The electron affinity of films with (100) faces that contain nitrogen and the search for a target value

Here, 14 films with (100) faces that contain nitrogen are candidates. One of them should have an electron affinity of 3.741 eV, within 0.100 eV. The candidates are calculated one by one with PBE, using VASP. The band gap of each candidate is known from earlier calculations. The values are listed below.

```
candidate,crystal structure,film,band gap (eV)
YInN2(100),P4/nmm,3.4 Å,0.709
Al3AsN2(100),Imm2,8.2 Å,1.489
GaInN2(100),Pmn2_1,5.1 Å,0.540
AlInSbN3(100),–,"10 Å, Sb at the surface",1.854
ScAlN2(100),C2/m,19.7 Å,1.017
Sc5AlN6(100),C2/m,14.2 Å,0.198
GaIn2N3(100),Cmc2_1,5.2 Å,0.220
YAlGaN3(100),P2_1,10.2 Å,1.869
ZnGeN2(100),Pna2_1,5.5 Å,1.471
Ga3As2N(100),I-4m2,3.8 Å,0.237
Lu2Si3N4O3(100),P-42_1m,3.8 Å,2.405
GaIn2As2N(100),I-4m2,4.0 Å,0.251
Li2CN2(100),I4/mmm,7.4 Å,3.556
Si2GeN4(100),P2_1/m,13.5 Å,1.019
```

Among films with (100) faces that contain nitrogen, a larger band gap has mostly been found together with a smaller electron affinity. The choice of candidates is guided by this.

The first candidate is ZnGeN2(100). Its electron affinity comes out as 4.139 eV. This is too high. So a crystal with a larger band gap is taken next: YAlGaN3(100), with 1.869 eV. It gives 1.901 eV. A linear estimate points to a band gap of about 1.542 eV. Among the remaining crystals, Al3AsN2(100) is closest (1.489 eV). For it, 3.721 eV is found. This crystal meets the requirement. The search is finished after three runs.